For TiCu (P4/nmm), the question is which pressure gives a Fermi velocity of 3.92 ×10⁵ m/s, within 0.02 ×10⁵ m/s. Calculations with PBEsol, run in Quantum ESPRESSO, are used to answer it. Calculations are available only at the following settings: 0, 4, 8 and 16 GPa.

The search starts at 8 GPa, and the value there is 4.01 ×10⁵ m/s. The value is above the target. One run alone does not show the direction, so we try 4 GPa next and obtain 3.92 ×10⁵ m/s. This is within the tolerance, so the search ends here.